Using VASP at the optB88-vdW level, we looked for a crystal among 8 crystals that contain cobalt whose density of states near the Fermi level is 0.44 states/eV per atom, within 0.04 states/eV per atom, one calculation at a time. Previous calculations provide the mean nearest-neighbour distance for every candidate, listed below.

<table>
<tr><th>candidate</th><th>mean nearest-neighbour distance (Å)</th></tr>
<tr><td>CoNiO3 (R-3)</td><td>1.89</td></tr>
<tr><td>Al2CoPt (Heusler)</td><td>2.58</td></tr>
<tr><td>MnInFeCo (F-43m)</td><td>2.60</td></tr>
<tr><td>Co3W (Cu3Au type)</td><td>2.54</td></tr>
<tr><td>FeCo (CsCl type)</td><td>2.45</td></tr>
<tr><td>AlGaCo2 (Heusler)</td><td>2.47</td></tr>
<tr><td>CoPd2PtGe4 (Pm)</td><td>2.46</td></tr>
<tr><td>CoMo (CsCl type)</td><td>2.59</td></tr>
</table>

Earlier results for crystals that contain cobalt suggest that the density of states near the Fermi level is mostly higher where the mean nearest-neighbour distance is larger, and the search uses this as a guide.

For Co3W, the first candidate, the density of states near the Fermi level is 0.70 states/eV per atom.

The result is above the target, so we moved to FeCo, whose mean nearest-neighbour distance is smaller at 2.45 Å. It gives 0.81 states/eV per atom.

With FeCo the result drifted away from the target, against expectation from the mean nearest-neighbour distance. So the mean nearest-neighbour distance is not all that counts, and we went on. To bring the value down, CoNiO3 is chosen for its smaller mean nearest-neighbour distance (1.89 Å). Result: 0.42 states/eV per atom.

That identifies the crystal sought, and no further candidates are needed.